For ZrH2 (I4/mmm), the aim is an elastic constant C12 of 110.65 GPa, within 2.00 GPa. The question is what pressure gets there, and PBEsol calculations in VASP answer it. The search is confined to 0, 5, 10 and 15 GPa, as these are the only settings at which runs can be made.

To begin with, a calculation at 0 GPa yields 95.97 GPa. With the first run at a limit of the range and its value too low, the remaining candidates all lie on one side. Trying 10 GPa next gives 125.88 GPa. A straight line through the last two runs reaches the target at about 4.9 GPa. The nearest available setting is 5 GPa, which gives 110.35 GPa. This lands close enough to the target of 110.65 GPa, and the search stops there.